We looked for the biaxial strain in the (11-20) plane that brings the in-plane stress of TaNbC2 (P-6m2) to 14.4 GPa (tolerance 2.0 GPa), calculating with PBE in GPAW. The settings open to us are limited to -2.4, -1.2, +1.2 and +2.4 %.

Starting at -2.4 %, we obtain -16.6 GPa. More stretching needs more tensile stress, as is well established. With the value too low, the search moves to -1.2 % and obtains -8.1 GPa. From the last two runs, a linear estimate gives roughly +2.0 %. The run at +2.4 %, the closest available, yields 14.1 GPa. With 14.1 GPa at +2.4 %, the target of 14.4 GPa is met after three runs.